We look for the biaxial strain in the (001) plane that gives Cd2HgS3 (I-4m2) a density of 5.738 g/cm³, within 0.005 g/cm³, using PET-OMat-S+D3(BJ) calculations in UPET. Runs can only be set up at the following settings: -2, -1, 0, +1 and +2 %.

A first calculation at 0 % yields 5.675 g/cm³. So far the result is too low, and it is known that stretching a crystal usually lowers its density. The search therefore continues with −2 % and obtains 5.737 g/cm³. This result lies within the tolerance, and the search ends here.